**Choosing the share of Te replaced by Se for Ag2HgSiTe3O (Cm) to reach a set lattice parameter b**

Which share of Te replaced by Se gives Ag2HgSiTe3O (Cm) a lattice parameter b of 8.737 Å, within 0.030 Å? To find out, we ran SevenNet-0 calculations in SevenNet at several settings. We were able to run the calculations at 0, 33.3, 66.7 and 100 %, and at no other settings.

The initial setting is 100 %, and it gives 8.095 Å.

The starting setting was at one end of the range, and the value it produced is too low. This leaves only settings on one side to try. We therefore continue with 33.3 %, which yields 8.527 Å.

From a straight line through the latest two values, the target falls at roughly 1 %. Running the nearest setting, 0 %, gives 8.751 Å.

The search is therefore complete after three runs.